I want to find the strain along [0001] under uniaxial stress at which Se (P3_221) has a transverse strain of -1.2 %, to within 0.1 %. The runs use PBE+D3(BJ) in VASP 6.6.1. The setup allows runs at -2, -1, +1 and +2 %, with no settings in between or beyond these.

Starting at -1 %, the calculation gives 0.6 %.

The value so far is too high. Since a crystal that is stretched in one direction usually shrinks across it, the next run moves to +1 %, which gives -0.6 %.

Linearly, the last two runs point to about +2.0 %. The run at +2 %, as close as the settings allow, gives -1.1 %.

This meets the target of -1.2 % within the tolerance, which ends the search.

For reference, here are all of these runs in the order they were carried out.

```json
[
  {"strain (%)": -1, "transverse strain (%)": 0.6},
  {"strain (%)": 1, "transverse strain (%)": -0.6},
  {"strain (%)": 2, "transverse strain (%)": -1.1}
]
```